Finding the biaxial strain in the (111) plane that gives SiC (zinc blende) a set volume per atom

Goal: a volume per atom of 9.99 Å³ ± 0.05 Å³ for SiC (zinc blende), by varying the biaxial strain in the (111) plane. Calculations: EDIP, LAMMPS 22 Jul 2025. The calculations can be run at -3, -1.5, 0, +1.5 and +3 % and at no other setting.

The run at 0 % comes out at 10.38 Å³. The value is too high. Since stretching a crystal usually gives it more volume, the next setting is -3 %, which gives 9.89 Å³. Since the target falls between -3 % and 0 %, the run at -1.5 % follows and gives 10.14 Å³. The target 9.99 Å³ lies between the results for -3 % and -1.5 %, but neither is within the tolerance. Closest is -3 %, with 9.89 Å³. A straight line between the two reaches the target at about -2.4 %.